### Finding the share of Al replaced by Ga that gives AlP (zinc blende) the wanted lattice parameter a

The question is at which share of Al replaced by Ga the lattice parameter a of AlP (zinc blende) reaches 5.5759 Å, within 0.0030 Å. I answered it with GFN1-xTB calculations in tblite 0.8.0. Only 0, 25, 50 and 75 % are available as settings for the runs, so intermediate values can't be checked directly.

The first run, at 0 %, gives 5.5612 Å. Since the first run used an extreme setting and its value was too low, the search can only move one way from there. The next run, with 25 %, gave 5.5752 Å. Good enough, as it's inside the tolerance, and the search ends there.